Here, PBEsol calculations in Quantum ESPRESSO locate the biaxial strain in the (100) plane that gives AlIn3N4 (Pm) a mean nearest-neighbour distance of 2.0301 Å to within 0.0010 Å. Only the settings -1.5, -0.75, 0, +0.75 and +1.5 % are available for this search.

The first run, at 0 %, gives 2.0186 Å. The value so far is too low. Since stretching a crystal usually moves its atoms apart, the search moves to +1.5 %, which gives 2.0308 Å.

This result is close enough to 2.0301 Å, and the search ends after two runs. Exactly 2.0301 Å would follow at about +1.414 %, by interpolation between the runs.